Setting the lattice parameter a of Ta3NbN4O4 (Cm) by varying the share of N replaced by C

At what share of N replaced by C does the lattice parameter a of Ta3NbN4O4 (Cm) reach 13.185 Å, to within 0.005 Å? We answer this with SevenNet-0 calculations in SevenNet 0.13.0. Since calculations could be done at 0, 8.33, 12.5 and 25 % only, the question must be answered among these values.

We begin at 0 % and obtain 13.123 Å. Too low at the outermost setting: the remaining candidates all lie on one side. Moving to 12.5 %, we obtain 13.194 Å. Between 0 % and 12.5 % the result must cross the target. At 8.33 %, within that interval, we obtain 13.169 Å. Neither 8.33 % nor 12.5 % gives a result within the tolerance, although 13.185 Å lies between their results and the two are adjacent settings. The best we can report is 12.5 %, with 13.194 Å. A linear estimate places the target near 11.0 %.

The runs described above are listed below in the order in which they were carried out.

| share replaced (%) | a (Å) |
|---|---|
| 0 | 13.123 |
| 12.5 | 13.194 |
| 8.33 | 13.169 |